We seek the biaxial strain in the (100) plane at which the minimum direct gap of Mg2Al3GaO8 (C2/m) comes to 3.70 eV, within 0.01 eV. Each run is a calculation with LDA in CP2K. The structures used here come from an earlier relaxation with PBE. The settings open to calculation are -2.4, -1.6, -0.8 and 0 %.

At 0 %, the calculation yields 3.63 eV. With the first run at the edge of the range and its value too low, one side of the range is closed. The next run is at -0.8 %. Its value is 3.70 eV. This meets the target of 3.70 eV within the tolerance. The search stops after two runs.